**Looking through crystals that contain indium for a given formation energy**

Which of these 8 crystals that contain indium has a formation energy of −0.987 eV/atom, within 0.040 eV/atom? The formation energy is calculated for one candidate at a time with PBE in Quantum ESPRESSO.

The candidates and their known mean atomic mass are as follows.

```json
[
  {"candidate": "AlIn3P2N2", "structure": "Amm2", "mean atomic mass (u)": 57.68},
  {"candidate": "GaIn2Sb3", "structure": "P3m1", "mean atomic mass (u)": 110.77},
  {"candidate": "Sc2AlInO6", "structure": "Cm", "mean atomic mass (u)": 32.77},
  {"candidate": "YScAlInN4", "structure": "P2/m", "mean atomic mass (u)": 41.46},
  {"candidate": "AlIn3Sb2As2", "structure": "R3m", "mean atomic mass (u)": 95.60},
  {"candidate": "InSi", "structure": "I-4m2", "mean atomic mass (u)": 71.45},
  {"candidate": "AlGaIn2N4", "structure": "Aem2", "mean atomic mass (u)": 47.80},
  {"candidate": "YScInN3", "structure": "I4mm", "mean atomic mass (u)": 48.45}
]
```

In earlier results for crystals that contain indium, the formation energy was mostly higher where the mean atomic mass was higher. This helps decide which candidate to try. We start with Sc2AlInO6 and get −2.786 eV/atom. Since the result is too low, we turn to InSi, which has a higher mean atomic mass (71.45 u). It gives 0.430 eV/atom. Drawing a straight line through the last two results, the target should lie near a mean atomic mass of 54.41 u. The closest remaining candidate is AlIn3P2N2 (57.68 u), which gave −0.089 eV/atom. The linear estimate is a mean atomic mass of about 33.85 u. YScAlInN4, whose mean atomic mass is 41.46 u, comes nearest and gives −1.014 eV/atom. So the answer is YScAlInN4, with −1.014 eV/atom against a target of −0.987 eV/atom.